We have 10 crystals that contain tungsten. We want one with a formation energy of -1.1602 eV/atom, give or take 0.0900 eV/atom. Each candidate is calculated separately with r2SCAN in VASP.

Before we start, let us look at what is known. Earlier calculations provide the mean nearest-neighbour distance of each candidate. The table lists them.

| candidate | structure | mean nearest-neighbour distance (Å) |
|---|---|---|
| W5Mo3 | P2 | 2.74 |
| Ba2WPbO6 | I4/m | 2.15 |
| Nb2WMoSi8 | Cmm2 | 2.63 |
| TiTaAl5W | P4/mmm | 2.77 |
| Al5PtW2 | P4/mmm | 2.71 |
| ZrHf2W2N5 | Imm2 | 2.19 |
| W2Si3Ge | Aem2 | 2.59 |
| Ba2CuWO6 | I4/mmm | 2.11 |
| Ta4WN5 | P-6m2 | 2.21 |
| ZrWSiGe | Pmm2 | 2.56 |

The mean nearest-neighbour distance is a good guide here. For crystals that contain tungsten, earlier results show that a larger mean nearest-neighbour distance mostly means a higher formation energy. We choose candidates with this in mind.

The first candidate is Nb2WMoSi8. Its formation energy comes out as -0.3991 eV/atom.

The result is above what we want. We turn to ZrWSiGe, which has a smaller mean nearest-neighbour distance of 2.56 Å. Its calculation gives -0.1588 eV/atom.

The result for ZrWSiGe moved away from the target. This goes against the rule of thumb. So the mean nearest-neighbour distance is not all that counts. We continue the search. Next, Ta4WN5 was chosen for its smaller mean nearest-neighbour distance of 2.21 Å, since the previous value was too high. It yields -1.1023 eV/atom.

This is the crystal we were looking for. The search stops here.